## Searching among crystals of space group P3m1 for a given volume per atom

This search runs through 16 crystals of space group P3m1 to find a volume per atom of 11.908 Å³, allowing 0.900 Å³. Calculations with MACE-MPA-0 in MACE are done for one crystal at a time.

The table gives the known mean atomic mass for every candidate.

| candidate | mean atomic mass (u) |
|---|---|
| Hg4Te2SeS | 146.07 |
| Ga8Sb3As3P2 | 75.61 |
| ZrSn3O8 | 47.95 |
| Mg3Zn5SeS7 | 43.95 |
| SiPbC2 | 64.83 |
| AlGa3Sb3As | 84.54 |
| Cd2PI | 95.67 |
| CaAl2SiPb | 65.87 |
| Ba2TeO | 104.56 |
| Hg3Te2Se | 155.99 |
| Si3SnC4 | 31.38 |
| AlGaAsP | 50.65 |
| MgMn5Se3S3 | 52.67 |
| HfNb2V3N6 | 50.10 |
| Si20Sn3C | 38.74 |
| TiSiC2 | 24.99 |

The choice is guided by earlier results for crystals of space group P3m1. In these, a higher mean atomic mass mostly accompanies a larger volume per atom.

1. The first candidate is ZrSn3O8. Its volume per atom comes out as 30.561 Å³.
2. The result exceeds the target. The next candidate should have a lower mean atomic mass, and TiSiC2, at 24.99 u, is chosen. It yields 11.899 Å³.

The result matches the target of 11.908 Å³ within the tolerance. This crystal is the one looked for.